At which pressure does the lattice parameter c of ZnCu2GeSe4 (I-42m) come to 11.1700 Å, within 0.0050 Å? Calculations with r2SCAN, run in VASP, are used to find out. Calculations are available only at 0, 0.5, 1 and 2 GPa.

The search begins at 0 GPa, which gives 11.1946 Å. At this stage the result is too high. It is known that pressure usually shortens the lattice parameters, so the search moved to 0.5 GPa, which gave 11.1685 Å. As this is within the tolerance around the target, the search ends.